**Screening crystals that contain aluminium for a target effective hole mass**

Which of 13 crystals that contain aluminium has an effective hole mass of 0.32 mₑ, to within 0.05 mₑ? To answer this, the effective hole mass is calculated candidate by candidate with LDA, using CP2K. The structures used here were not relaxed in the present calculations but had previously been relaxed with PBEsol.

The starting point is the minimum direct gap of the candidates, taken from earlier calculations and given in the following table.

| candidate | minimum direct gap (eV) |
|---|---|
| Al2GaP3 (C222) | 1.5 |
| Sc5AlGaN7 (Cm) | 1.0 |
| Sc3Al2InN6 (C2/m) | 0.7 |
| Sc2Al3In2N7 (R3m) | 1.5 |
| Sc6AlInN8 (P-42m) | 2.1 |
| Sc3AlIn2N6 (P31m) | 2.0 |
| Ga3AlN4 (P3m1) | 2.3 |
| Al2Ga3AsP4 (Cm) | 1.7 |
| ScAlIn2N4 (P3m1) | 1.0 |
| LaAlO3 (Imma) | 3.7 |
| Al2Ga3InN6 (Cm) | 1.8 |
| GaAlAs2 (P3m1) | 0.7 |
| Al5InAs3P3 (Cm) | 1.7 |

Among crystals that contain aluminium, a larger minimum direct gap has in earlier results mostly gone together with a larger effective hole mass. The search uses this to decide which candidate to try.

For LaAlO3, with which the search opens, the result is 1.56 mₑ. To bring the value down toward the target, a crystal with a smaller minimum direct gap is chosen next: Ga3AlN4, at 2.3 eV, which gives 0.53 mₑ. The straight line through the last two results hits the target near 2.0 eV in minimum direct gap. Of the crystals left, Sc3AlIn2N6 is nearest, with 2.0 eV. It comes out at 1.42 mₑ. Against the expectation, the value for Sc3AlIn2N6 lies further from the target, which shows that the minimum direct gap does not determine the outcome by itself. We proceed with the search. Since the result lies above the target, we turn to a crystal with a smaller minimum direct gap, namely Sc5AlGaN7 at 1.0 eV. It gives 0.47 mₑ. Because the last result is too high, we move to Sc3Al2InN6, whose minimum direct gap of 0.7 eV is smaller. The calculation yields 0.29 mₑ. That agrees with the target of 0.32 mₑ closely enough, so this is the crystal in question, and the search stops.